**Target minimum direct gap: a search over crystals that contain gallium**

Calculations with r2SCAN+rVV10 in VASP 6.6.1 are run on 11 crystals that contain gallium, one after the other, until one has a minimum direct gap of 0.5 eV within 0.1 eV. The table below lists the mean nearest-neighbour distance of each candidate from earlier calculations.

| candidate | structure | mean nearest-neighbour distance (Å) |
|---|---|---|
| GaB2N3 | C2/m | 1.493 |
| GaN | zinc blende | 1.947 |
| AlGaO3 | Pnma | 1.830 |
| GaAs | zinc blende | 2.446 |
| GaInSe2 | P6_3mc | 2.557 |
| GaAlSb2 | R3m | 2.655 |
| GaSb | zinc blende | 2.646 |
| VGaC2 | R3m | 1.903 |
| Ga3InS4 | P3m1 | 2.380 |
| GaInP2 | P3m1 | 2.406 |
| GaP | zinc blende | 2.353 |

Earlier data on crystals that contain gallium show a trend. A larger mean nearest-neighbour distance mostly comes with a smaller minimum direct gap.

We start with GaB2N3, which gives 2.9 eV.

The result exceeds the target. We move to GaInP2, with a larger mean nearest-neighbour distance of 2.406 Å, and get 1.0 eV.

Drawing a straight line through the last two results gives a mean nearest-neighbour distance near 2.646 Å. Next is GaSb, with 2.646 Å. It gives 0.5 eV.

This crystal is the one that was looked for.